This section looks for the strain along [111] under uniaxial stress that gives GaP (zinc blende) a transverse strain of −0.317 %, allowing a tolerance of 0.030 %. The calculations were carried out with PBE in Quantum ESPRESSO 7.5. Because the available runs cover just -2, -1, +1 and +2 %, the question can only be answered to the resolution of these settings.

The first run, at +1 %, gives −0.161 %.

It is known that a crystal that is stretched in one direction usually shrinks across it. As the result up to this point was too high, this pointed towards +2 %, which gave −0.321 %.

This lies close enough to the target of −0.317 %, and the search was therefore stopped after two runs.